Using UPET with PET-OMAD-S, a series of runs for Si3Ge2Sn3C4 (Cm) was made to locate the biaxial strain in the (001) plane that gives a volume per atom of 16.27 Å³ to within 0.03 Å³. Only the settings 0, +1, +2 and +3 % were accessible in the calculations.

A value of 16.68 Å³ is obtained in the first run, at +3 %.

So far the result is too high, and stretching a crystal usually gives it more volume. The search therefore moves to +1 %, where the value is 16.27 Å³.

Since this is within the tolerance, no further runs are needed, and the search is complete after two runs.